# A target minimum direct gap among crystals that contain nitrogen

Among 13 crystals that contain nitrogen, we look for a minimum direct gap of 3.17 eV, within 0.10 eV. Calculations with PBE in SIESTA 5.4.2 handle one candidate at a time. The mean nearest-neighbour distance of every candidate is known from previous calculations. Here they are.

\begin{tabular}{lr}
\hline
candidate & mean nearest-neighbour distance (Å) \\
\hline
Y3Te3N (P-62m) & 2.591 \\
AlBN2 (P3m1) & 1.655 \\
ScGaN2 (P-6m2) & 2.068 \\
Ca2ZnN2 (I4/mmm) & 2.080 \\
Ta3Al3N8 (P-6) & 1.886 \\
YScAlN3 (P3m1) & 2.234 \\
Sc2AlInN4 (R-3m) & 2.215 \\
Sc3AlN4 (Pmmm) & 2.179 \\
Al4N3F3 (C2) & 1.892 \\
LiNO3 (R-3c) & 1.458 \\
Y2Sc3Ga2N7 (Imm2) & 2.227 \\
Si2GeN4 (I-42d) & 1.776 \\
ScIn3N4 (Cm) & 2.155 \\
\hline
\end{tabular}

In earlier results for crystals that contain nitrogen, those with a larger mean nearest-neighbour distance mostly had a smaller minimum direct gap. This rule shapes which candidate comes next.

The first candidate is Y3Te3N. Its minimum direct gap comes out at 0.51 eV. The result falls short. We turn to a crystal with a smaller mean nearest-neighbour distance: Ca2ZnN2, at 2.080 Å. Its result is 0.87 eV. That is too low, so the next candidate should have a smaller mean nearest-neighbour distance. The choice is LiNO3, whose mean nearest-neighbour distance is 1.458 Å. It gives 3.17 eV. That makes this crystal the answer. It took three runs to find it.